Runs with PBEsol in VASP 6.6.1 search for the pressure that brings the volume per atom of AlGa3In2P6 (Cm) to 18.6 Å³, within 0.1 Å³. Runs are possible only at 0, 3, 6 and 9 GPa.

At 0 GPa, the first result is 19.9 Å³. Current value: too high. It is known that pressure lowers the volume per atom. Accordingly, 3 GPa comes next and gives 19.2 Å³. From the last two runs, a linear estimate gives roughly 5.6 GPa. 6 GPa is the nearest setting on offer, and it yields 18.6 Å³. This lies within the tolerance. Done in three runs.